Setting the maximum zone-centre phonon frequency without LO shift of ZnTe (zinc blende) by varying the biaxial strain in the (001) plane

Using SIESTA 5.4.2 with BLYP+D3, runs at several settings were made to find the biaxial strain in the (001) plane at which the maximum zone-centre phonon frequency without LO shift of ZnTe (zinc blende) is 178.24 cm⁻¹, within 0.50 cm⁻¹. Only the settings -1.2, 0, +1.2 and +2.4 % were available for the runs.

A first run was made at 0 % and gave 181.38 cm⁻¹. Because the value is too high and the direction is not yet known, the next run was made at +2.4 %, and it gives 174.15 cm⁻¹.

A straight line through the last two runs reaches the target at about +1.0 %, so the next run was made at the nearest available setting, +1.2 %, which gives 178.20 cm⁻¹. This is close enough to the target of 178.24 cm⁻¹, so the search ended after three runs.